Screening crystals of three elements for a set value of elastic constant C11

The task is to find, among 13 crystals of three elements, one with an elastic constant C11 of 182.36 GPa within 7.00 GPa. The elastic constant C11 is calculated with LDA in SIESTA 5.4.2, candidate by candidate.

Known volume per atom of the candidates, from earlier calculations:

| candidate | structure | volume per atom (Å³) |
|---|---|---|
| Al2SeS | R3m | 22.280 |
| Mg2CdBi2 | P-3m1 | 27.649 |
| ZrTiN2 | P4/mmm | 10.562 |
| Hg3Te2Se | I-4m2 | 31.877 |
| TlCuTe2 | I-42d | 30.391 |
| Ni2TeSe | P4mm | 17.711 |
| Li2CuSb | F-43m | 14.875 |
| Ga2CS | P3m1 | 15.617 |
| CuAgI2 | P3m1 | 29.052 |
| NaLi5P2 | P3m1 | 15.426 |
| AlGa2As3 | I-4m2 | 22.473 |
| InCuO2 | P6_3/mmc | 13.303 |
| WSeS | R3m | 18.311 |

The choice is guided by earlier results for crystals of three elements: there, a larger volume per atom mostly means a lower elastic constant C11.

Run 1, Al2SeS: 108.33 GPa.

Too low. We move to a smaller volume per atom and take Ni2TeSe (17.711 Å³), which gives 121.37 GPa.

Below target. The next candidate, Li2CuSb, has a smaller volume per atom of 14.875 Å³ and gives 93.89 GPa.

Li2CuSb breaks the rule of thumb, moving the result away from the target. So volume per atom is not all that counts, and the search goes on. Since the value is too low, we pick ZrTiN2, whose volume per atom is smaller at 10.562 Å³. The result is 521.20 GPa.

A straight line through the last two results meets the target at a volume per atom of about 13.982 Å³, so we calculate InCuO2, the nearest remaining at 13.303 Å³, and get 186.20 GPa.

This is the crystal that was looked for, and the search ends.